We look for the crystal among 10 crystals that contain aluminium whose mean nearest-neighbour distance is 2.48 Å, within 0.01 Å, and calculate the mean nearest-neighbour distance of one candidate at a time with r2SCAN in the unnamed code. The following table gives the known mean atomic mass of all candidates.

```json
[
  {"candidate": "AlCu2Pt (I-4m2)", "mean atomic mass (u)": 87.3},
  {"candidate": "AlGa2Sb2As (C222_1)", "mean atomic mass (u)": 80.8},
  {"candidate": "Al5InSbAs3P2 (P1)", "mean atomic mass (u)": 54.9},
  {"candidate": "TiAlNi2 (Heusler)", "mean atomic mass (u)": 48.1},
  {"candidate": "Al2GaInO6 (R3)", "mean atomic mass (u)": 33.5},
  {"candidate": "AlPd7 (Fm-3m)", "mean atomic mass (u)": 96.5},
  {"candidate": "Al2Cu (antifluorite)", "mean atomic mass (u)": 39.2},
  {"candidate": "La2AlGaNi8 (P-6m2)", "mean atomic mass (u)": 70.3},
  {"candidate": "Al2Ir (P-62m)", "mean atomic mass (u)": 82.1},
  {"candidate": "AlGa3Sb2As2 (Cmm2)", "mean atomic mass (u)": 78.7}
]
```

For crystals that contain aluminium, earlier results link a higher mean atomic mass to a larger mean nearest-neighbour distance in most cases, and the search relies on this link. A calculation for TiAlNi2, the first candidate, yields 2.53 Å. To bring the result down, the next candidate is Al2Cu, whose mean atomic mass of 39.2 u is lower. It gives 2.48 Å. This matches the target of 2.48 Å, and the search stops after two runs.